Selecting among crystals of space group Pmm2 that contain arsenic by minimum direct gap

Target: a minimum direct gap of 0.9 eV, within 0.1 eV, among 11 crystals of space group Pmm2 that contain arsenic. Each candidate is calculated with PBEsol in VASP, one after the other. The table below collects the formation energy of all candidates, as obtained in earlier calculations.

| candidate | formation energy (eV/atom) |
|---|---|
| Al8SbAs7 | −0.379 |
| Al4Sb2AsP | −0.256 |
| Al5InAs6 | −0.388 |
| AlIn3As2P2 | −0.261 |
| AlGa5As6 | −0.334 |
| B4SbAsP2 | −0.049 |
| CaZnAsI | −0.715 |
| CaCdAsI | −0.722 |
| Al2In4As3P3 | −0.282 |
| Al2In2As3P | −0.321 |
| CaHgAsI | −0.690 |

In crystals of space group Pmm2 that contain arsenic, the minimum direct gap is mostly smaller when the formation energy is higher, as earlier results show. The search uses this trend to pick candidates.

1. The search starts with Al2In4As3P3, which gives 0.6 eV.
2. Since the value is below the target, a crystal with a lower formation energy is chosen next. This is Al5InAs6, at −0.388 eV/atom, and it gives 1.2 eV.
3. The last two results define a straight line that meets the target at a formation energy of about −0.335 eV/atom. The nearest remaining candidate, AlGa5As6 at −0.334 eV/atom, yields 0.6 eV.
4. The linear estimate from the last two results is a formation energy of about −0.361 eV/atom. The closest remaining candidate is Al8SbAs7, with −0.379 eV/atom. It gives 0.9 eV.

With this value inside the tolerance, the crystal is the one sought, and the workflow finishes after four runs.